This search concerns Ba2HfTiO6 (P4/mmm). We want its volume per atom to come to 13.925 Å³, within 0.010 Å³, by choosing the strain along [100] under uniaxial stress. Each setting is calculated with PBE in GPAW. The runs are limited to -2.25, -1.5, -0.75 and 0 %.

The first run is at -1.5 %. It gives 13.952 Å³. Our value is too high. It is known that stretching a crystal usually gives it more volume. This points to -2.25 % as the next setting. With -2.25 %, the value is 13.896 Å³. The settings -2.25 % and -1.5 % are neighbours. The target of 13.925 Å³ lies between their results. Neither result is within the tolerance. The closer one is -1.5 %, with 13.952 Å³. A straight line between the two results reaches 13.925 Å³ at about -1.86 %.